The aim was to identify the biaxial strain in the (010) plane at which RbHO (P2_1/m) has a band gap of 3.120 eV, within 0.009 eV. To this end, PBEsol calculations were carried out with Quantum ESPRESSO 7.5. The search is limited to the values -0.75, 0, +0.75 and +1.5 %, at which calculations can be performed.

A first run at 0 % gave 3.192 eV. As the result exceeded the target and one run does not indicate the direction, a second calculation was performed at -0.75 %, yielding 3.231 eV. From a straight line through the two most recent points, the target is expected at about +1.38 %. The run at +1.5 %, the nearest available setting, yielded 3.100 eV. The runs at 0 % and +1.5 % lie on either side of the target. An intermediate setting, +0.75 %, was therefore used, and 3.145 eV was obtained. Although the target of 3.120 eV is bracketed by the results for the neighbouring settings +0.75 % and +1.5 %, both deviate from it by more than the tolerance. The best agreement is found for +1.5 %, with 3.100 eV. By linear interpolation, the target would be reached at roughly +1.17 %.